Which of 11 crystals that contain titanium has a volume per atom of 14.87 Å³, within 0.20 Å³? To find out, I calculated the volume per atom of the candidates one at a time with PBEsol in VASP 6.6.1.

For all candidates the mean atomic mass was already available, as follows:

```
candidate     structure  mean atomic mass (u)
CaTiO3             Pnma                    27
Hf3TiAlSi3           Pm                    87
TiSiGe             Pnma                    50
HfTi2NbO8          Cmm2                    41
Hf3Ti3CN5          P2/m                    63
YScTi2O6         P2_1/c                    33
Ti2Al9NiPt3          R3                    66
HfTi5N6           P-6m2                    42
TiNb2C         P6_3/mmc                    61
TiF2           fluorite                    29
TiV3CoPd3Si4         Pm                    58
```

The search was guided by a trend seen in earlier results for crystals that contain titanium, namely that a higher mean atomic mass mostly comes with a larger volume per atom.

For TiV3CoPd3Si4, the first candidate, the result was 13.34 Å³. That is too low, so I took a crystal with a higher mean atomic mass next: Ti2Al9NiPt3, with a mean atomic mass of 66 u. It gave 16.34 Å³. Since this exceeds the target, I turned to a crystal with a lower mean atomic mass, namely TiNb2C (61 u), and obtained 14.72 Å³. This is the crystal I was looking for, so the search ends here.